Searching among lead-doped crystals for a target change in volume per atom

Which of 16 lead-doped crystals has a change in volume per atom of 4.7 %, within 0.2 %? The change in volume per atom is calculated for one candidate at a time with LDA in CP2K. The table below lists the distance to the site's neighbours of the candidates, as obtained in earlier calculations.

| candidate | crystal structure | defect | mean distance to neighbours (Å) |
|---|---|---|---|
| Al2GaInP4 | P-42m | Pb-doped, cell of 32 atoms | 2.61 |
| GeSb2Te2S2 | R3m | Pb-doped, cell of 28 atoms | 2.97 |
| Bi3Te2S | P-3m1 | Pb-doped, cell of 36 atoms | 3.14 |
| GaInSbP | P3m1 | Pb-doped, cell of 36 atoms | 2.72 |
| GeSb2Te4 | R3m | Pb-doped, cell of 28 atoms | 3.12 |
| SbTe2 | CdI2 type | Pb-doped, cell of 27 atoms | 3.11 |
| Ge2BiSb3Te8 | P1 | Pb-doped, cell of 28 atoms | 3.14 |
| AlGa2As2N | I-4m2 | Pb-doped, cell of 30 atoms | 2.46 |
| AlGaPN | P3m1 | Pb-doped, +2% biaxial strain in the (0001) plane, cell of 36 atoms | 2.24 |
| AlGa4As5 | I-4 | Pb-doped, cell of 40 atoms | 2.66 |
| Al2PN | P3m1 | Pb-doped, cell of 36 atoms | 2.53 |
| AlGa2InAs4 | Pm | Pb-doped, cell of 32 atoms | 2.69 |
| Al3BAs2P2 | P3m1 | Pb-doped, cell of 32 atoms | 2.55 |
| Ge2Sb2Te5 | P-3m1 | Pb-doped, cell of 36 atoms | 3.12 |
| SiSn | P3m1 | Pb-doped, cell of 24 atoms | 2.73 |
| Al4C3 | R-3m | Pb-doped, cell of 28 atoms | 2.12 |

For lead-doped crystals, earlier results indicate that the change in volume per atom is mostly smaller when the distance to the site's neighbours is larger. The search makes use of this.

The search begins with Pb-doped AlGa2As2N. Its change in volume per atom is 2.6 %. The result lies below the target. Moving to a smaller distance to the site's neighbours, we calculate Pb-doped Al4C3 (distance to the site's neighbours 2.12 Å) and find 4.6 %. The search thus ends with this crystal, which meets the target within the tolerance.